### Lattice parameter a of LiAgSnSb2 (P-4m2) as a function of share of Sb replaced by As

For LiAgSnSb2 (P-4m2), the lattice parameter a depends on share of Sb replaced by As. Which value gives 4.4795 Å, within 0.0200 Å? PBE calculations in Quantum ESPRESSO decide. Each run must use one of the listed settings. These are 0, 25, 75 and 100 %.

First try: 0 %. This gives 4.7385 Å. At the end of the range, the first run gave a value that is too high. That leaves settings on one side only. Next is 25 %, which gives 4.6656 Å. By a straight line through the last two points, the target lies at about 89 %. The run at 100 %, the nearest setting, gives 4.4379 Å. The linear estimate from the last two runs is 86 %. Nearest to that is 75 %, which gives 4.5132 Å. So no available setting works. The neighbours 75 % and 100 % bracket 4.4795 Å, but both results fall outside the tolerance. 75 % is closest, with 4.5132 Å. A straight line through the two results meets the target at roughly 86 %.

All runs so far appear in the next table. They are given in the order in which they were made.

| share replaced (%) | a (Å) |
|---|---|
| 0 | 4.7385 |
| 25 | 4.6656 |
| 100 | 4.4379 |
| 75 | 4.5132 |